The task is to find, among 10 crystals that contain aluminium, one with an effective electron mass of 0.478 mₑ within 0.020 mₑ. Candidates are calculated one after another using PBE in Quantum ESPRESSO. Earlier calculations give the band gap of each candidate, as listed in the table below.

```
candidate           structure  band gap (eV)
SrZrAl6O12                 C2           3.22
YAlN2                I4_1/amd           1.16
SrAlInS4                 Ama2           2.72
InAlN2                  P-6m2           0.66
LuYAl2O6                P-3m1           3.63
Y2AlGa2InN6                P1           2.12
YAlO3        cubic perovskite           2.87
AlB3N4                     Cm           4.57
AlGa2In2N5               C222           0.67
AlBiO3                    R32           1.32
```

Previous work on crystals that contain aluminium shows that a larger band gap mostly comes with a larger effective electron mass, which gives us a sensible order in which to try the candidates. First, SrAlInS4 is calculated, giving an effective electron mass of 0.366 mₑ. The result is below the target, so we move to a crystal with a larger band gap. We choose YAlO3 (2.87 eV), which gives 0.469 mₑ. This is the crystal we were looking for, so the search stops here.